Target: a Young's modulus of 125.5 GPa, within 2.0 GPa, among 11 crystals of space group Pmm2. Candidates are computed one by one using EAM in LAMMPS 22 Jul 2025. Below are the volumes per atom of the candidates, as found in earlier calculations.

```
candidate    volume per atom (Å³)
Fe3NiPdPt                   12.46
CoNiPd2                     13.15
CoNiCuPd                    12.35
Fe3Co2Ni7                   11.13
FeNi6Pt                     11.12
Co4NiCu5Pt2                 11.66
CoCu3                       11.76
Co4Ni3Cu5                   11.43
Ni6PdPt                     11.72
Co3Ni2Pd3                   12.68
Fe3Ni4Pd4Pt                 12.67
```

Earlier results for crystals of space group Pmm2 show that those with a larger volume per atom mostly have a lower Young's modulus, which guides the choice.

1. The search begins with CoCu3, at 140.7 GPa.
2. Above the target, hence Fe3NiPdPt next, whose volume per atom of 12.46 Å³ is larger. Result: 126.4 GPa.

That is within tolerance. This crystal is the one looked for, and the search ends.